The question for YAlIn2N4 (I4/mmm) is at which pressure its band gap reaches 0.808 eV, within 0.010 eV. We answer it with r2SCAN calculations in the unnamed code. We can run the calculations at 0, 2, 4 and 8 GPa and at no other settings.

First up is 0 GPa, giving 0.693 eV. Too low at the very first setting, which was already at the edge of the range. So the search can only continue on one side, and 4 GPa is the next stop. It returns 0.842 eV.

The runs at 0 GPa and 4 GPa fall on either side of the target. A run at 2 GPa, between the two, gives 0.769 eV. Between 2 GPa and 4 GPa the result crosses 0.808 eV, but there is no setting in between, and neither end is close enough. We report 4 GPa, which gives 0.842 eV. A linear estimate places the target near 3.1 GPa.